Which of 9 films that contain indium has an ionisation energy of 4.6 eV, within 0.1 eV? Calculations with PBEsol+D3(BJ) in SIESTA are run for one candidate at a time. Before these calculations, all structures had been relaxed with r2SCAN.

The table below lists the band gap for each candidate. These values come from earlier calculations.

```
candidate          crystal structure   film  band gap (eV)
Al2InSb3(100)                   Imm2  4.4 Å          1.451
InCdSbS(11-20)                   R3m  6.6 Å          1.208
AlIn2P2N(11-20)                 P3m1  3.8 Å          1.916
AlIn2Sb3(100)                  I-4m2  4.5 Å          1.172
In5Sb2P3(100)                   Imm2  8.6 Å          1.140
Al2GaInSb2P2(010)                 Cm  8.3 Å          0.968
GaInS3(11-20)                    R3c  6.4 Å          1.176
Ga2InSb3(100)                  I-4m2  4.4 Å          0.834
In5Sb2AsP2(11-20)                R3m  8.7 Å          0.970
```

For films that contain indium, those with a larger band gap have mostly shown a higher ionisation energy in earlier results. The choice of the next candidate follows this pattern. For the first candidate, AlIn2Sb3(100), the ionisation energy is 4.8 eV. The value exceeds the target, so the search moves to a smaller band gap. The next candidate, In5Sb2AsP2(11-20), has 0.970 eV. It yields 4.8 eV. Since the result is too high, a candidate with a smaller band gap is chosen. Ga2InSb3(100) has a band gap of 0.834 eV and gives 4.7 eV. It meets the target of 4.6 eV within the tolerance. The search ends after three runs.